The uniaxial stress of LiMnRhO4 (Imma) is to be brought to −1.985 GPa, within 0.300 GPa, by adjusting the strain along [100] under uniaxial stress. All runs use PET-OMat-S in UPET. The runs were restricted to -2, -1, +1 and +2 %, and no other settings can be evaluated.

The run at +2 % returns 3.166 GPa. At this stage the result is too high. It is known that more stretching needs more tensile stress. The search therefore moves to +1 %, where the value is 1.667 GPa. A straight line through the last two runs reaches the target at about −1.4 %. The nearest available setting, −1 %, gives −1.790 GPa. This lies within the tolerance, and the search ends here.